The target was a density of states near the Fermi level of 0.926 states/eV per atom for TiAu2 (I4/mmm), within 0.020 states/eV per atom, reached by varying the thickness of a film with (001) faces. The calculations used WC in FLEUR. The calculations used structures relaxed beforehand with PBEsol. Runs were possible only at 4.2, 8.5, 12.7 and 16.9 Å.

At 12.7 Å, the first run gave 1.030 states/eV per atom. The value was above the target. With a single run the direction was unknown, so a second run followed at 8.5 Å, giving 1.114 states/eV per atom. The value went the wrong way. The run at 16.9 Å, on the other side, gave 0.918 states/eV per atom. This was close enough to 0.926 states/eV per atom to end the search. In total it took three runs.